Which of these 11 films that contain indium reaches an ionisation energy of 6.7 eV, to within 0.1 eV? Candidates were calculated one by one, PBEsol in GPAW. For reference, here is the band gap of every candidate, taken from earlier calculations:

```
candidate          crystal structure                    film  band gap (eV)
ScInN2(10-10)                   R-3m                   3.7 Å           0.40
Ga3In2SbAs4(010)                  Cm                   4.2 Å           1.42
RbIn3Au2Te6(101)                   –  8 Å, Au at the surface           1.18
AlInO3(100)                     C2/m                  12.6 Å           2.53
AlIn2SbAs2(11-20)               P3m1                   8.6 Å           0.88
GaIn2As3(100)                  I-4m2                   6.3 Å           0.20
AgInTe2(11-20)                   R3m                   8.8 Å           0.18
InBiS3(010)                   P2_1/m                   7.7 Å           1.74
InAs(110)                zinc blende                  10.7 Å           0.63
AlInP2(100)                    P-4m2                  18.0 Å           0.96
YIn2N3(010)                     Immm                   9.6 Å           0.46
```

The choice is guided by earlier results for films that contain indium, where a larger band gap mostly came with a higher ionisation energy.

Starting with GaIn2As3(100), the ionisation energy comes out as 4.9 eV.

Too low. Moving to a larger band gap, I ran InBiS3(010) (band gap 1.74 eV) and got 5.7 eV.

Below target, so the next candidate has a larger band gap: AlInO3(100) at 2.53 eV. It gives 6.7 eV.

That is close enough to 6.7 eV to be within the tolerance, so this crystal is the one sought.